A search among crystals of space group I-4m2 for a given basal-plane lattice thermal conductivity at 300 K

Among 10 crystals of space group I-4m2, a crystal with a basal-plane lattice thermal conductivity at 300 K of 16.10 W/(m K), within 1.00 W/(m K), is sought. Each candidate is calculated in turn with PET-OMat-S using UPET. For each candidate, the transverse speed of sound from previous calculations is given in the table below.

| candidate | transverse speed of sound (km/s) |
|---|---|
| GaB2SbAs2 | 3.4 |
| AlIn2Sb2P | 2.3 |
| GaIn2Sb3 | 1.9 |
| GaIn2Bi3 | 1.5 |
| Al2InSb2As | 2.4 |
| TiSiO4 | 4.9 |
| AlGa2In2P5 | 3.1 |
| AlGa2As2P | 3.1 |
| Al2InAsP2 | 3.3 |
| ZnCd2Te2Se | 1.7 |

Earlier results for crystals of space group I-4m2 show that a higher transverse speed of sound mostly comes with a higher basal-plane lattice thermal conductivity at 300 K. This trend guides the choice of candidates.

The first candidate is ZnCd2Te2Se, with a calculated basal-plane lattice thermal conductivity at 300 K of 5.86 W/(m K). With the result too low, the search turns to a higher transverse speed of sound. AlIn2Sb2P, with 2.3 km/s, gives 16.13 W/(m K). The search ends here, since this crystal meets the target within the tolerance.